**Search among crystals of space group R-3m for a target longitudinal speed of sound**

To identify which of 13 crystals of space group R-3m had a longitudinal speed of sound of 6.3 km/s within 0.2 km/s, the candidates were calculated individually with MACE-MPA-0 in MACE. Values of the mean atomic mass, already known for every candidate, are given in the table below.

| candidate | mean atomic mass (u) |
|---|---|
| SnPb4Te3S2 | 139.44 |
| Ta2WB6 | 67.84 |
| Mn2CdFe4Sn | 70.55 |
| GaAlN2 | 31.18 |
| Zr4Ti2NbN7 | 46.54 |
| TiMo3 | 83.93 |
| AlIn3N4 | 53.43 |
| AgMo | 101.91 |
| Hf5Si4N | 101.88 |
| Pt3Ru2 | 157.48 |
| TlCd3 | 135.40 |
| Co2Ag3 | 88.30 |
| Ga4C | 58.18 |

Earlier results for crystals of space group R-3m showed that those with a higher mean atomic mass mostly had a lower longitudinal speed of sound, and this guided the choice of candidates.

1. For Co2Ag3, the first candidate, the calculated longitudinal speed of sound was 4.2 km/s.
2. To raise the result, a candidate with a lower mean atomic mass was selected, namely Zr4Ti2NbN7 (46.54 u). It gave 7.9 km/s.
3. A straight line through the last two results put the target at a mean atomic mass of about 64.60 u. Of the candidates left, Ta2WB6 came nearest, at 67.84 u, and it gave 6.4 km/s.

This crystal satisfied the requirement of 6.3 km/s, and the search closed after three runs.